Goal: find the biaxial strain in the (11-20) plane at which the density of SnPb4SeS4 (R3m) reaches 7.226 g/cm³, within 0.009 g/cm³. Calculations with SevenNet-l3i5 in SevenNet. The grid of settings is fixed at -2.4, -1.6, -0.8 and 0 %, so every run has to use one of these.

At 0 % the result is 7.037 g/cm³.

Current result: too low. Because stretching a crystal usually lowers its density, -0.8 % is the setting to try next. The run gives 7.099 g/cm³.

Straight-line estimate: -2.44 %. Next run at -2.4 %, the nearest available, returns 7.226 g/cm³.

The target is met within tolerance after three runs. No further runs.